I looked for the strain along [111] under uniaxial stress at which the transverse strain of Si3SnC4 (P-43m) hits 0.09 % (tolerance 0.02 %), using GFN1-xTB in tblite. Runs are only available at -1, -0.5, +0.5 and +1 %.

First run at +1 %, result -0.19 %.
Since a crystal that is stretched in one direction usually shrinks across it and the value so far is too low, -0.5 % is the next setting to try. It gives 0.10 %.
That meets the target of 0.09 % within the tolerance, so no further runs are needed.
An interpolation between the runs puts exactly 0.09 % at about -0.448 %.